# Finding the right biaxial strain in the (0001) plane for the mean nearest-neighbour distance of BiSb7Te12 (R3m)

In this part we want to find the biaxial strain in the (0001) plane at which the mean nearest-neighbour distance of BiSb7Te12 (R3m) reaches 3.072 Å, within 0.002 Å. To answer this we ran calculations with PBE+D3 in CP2K 2026.2. The runs were limited to -1, 0, +1 and +2 %, so no other settings were available to us.

We started at 0 % and got 3.062 Å. So far the value is too low. We know that stretching a crystal usually moves its atoms apart, so the next step was +2 %, which gave 3.083 Å. The linear estimate from the last two runs is about +1.0 %. We used +1 %, the nearest available setting, which gives 3.072 Å. That is within the tolerance, so the search stops here.